For YSc2InN4 (P4mm), we look for the pressure at which the mean nearest-neighbour distance comes to 2.2378 Å, within 0.0010 Å. Each run is a calculation with revPBE in GPAW 26.7.0. Calculations are available only at the following settings: 0, 2.5, 5 and 7.5 GPa.

The first run, at 7.5 GPa, gives 2.2297 Å.

The value so far is too low. Since pressure usually brings the atoms closer together, the next setting should lie on the side this indicates, so we try 5 GPa. It gives 2.2375 Å.

With this, the target of 2.2378 Å is met within the tolerance, and the search is complete.